At which strain along [010] under uniaxial stress does the mean nearest-neighbour distance of Si5Ge (Pmma) come to 2.3596 Å, within 0.0006 Å? This question is addressed by PBEsol calculations performed with GPAW. No settings other than -2.4, -1.6, -0.8 and 0 % were included in the calculations.

The search begins at 0 %, where the value is 2.3609 Å. The present value is too high. Because stretching a crystal usually moves its atoms apart, the appropriate next setting is -0.8 %, and this yields 2.3580 Å. The target of 2.3596 Å lies between the results for the adjacent settings -0.8 % and 0 %, yet neither falls within the tolerance. The closer of the two is 0 %, at 2.3609 Å, and linear interpolation places the target at approximately -0.36 %.